The question addressed was at what strain along [100] under uniaxial stress the minimum direct gap of Ta3N5 (Cmcm) would be 1.267 eV, with a tolerance of 0.007 eV. It was answered by a series of LDA calculations in SIESTA. These calculations were performed on structures relaxed in advance with r2SCAN. No settings other than -3, -1.5, 0, +1.5 and +3 % could be used for the runs.

The search began at 0 %, where the result was 1.346 eV. Being too high, the result called for a second run, since one run alone did not indicate the direction. At -3 %, the value was 1.401 eV. A straight line through the last two results reached the target at about +4.3 %. The nearest available setting was +3 %, which gave 1.265 eV. The value was within the tolerance, so the search concluded after three runs.